The mean nearest-neighbour distance of PdPb2 (I4/mcm) is to reach 2.936 Å, within 0.001 Å, by choice of the pressure. Runs use PBEsol in VASP. Runs are possible only at the following settings: 0, 0.5, 1 and 1.5 GPa.

First run at 1 GPa: 2.930 Å.

The current value is too low. It is known that pressure usually brings the atoms closer together. The next setting is therefore 0 GPa, giving 2.941 Å.

A linear estimate through the last two results gives about 0.45 GPa. Nearest available is 0.5 GPa: 2.936 Å.

That is close enough to the target, so the search stops here.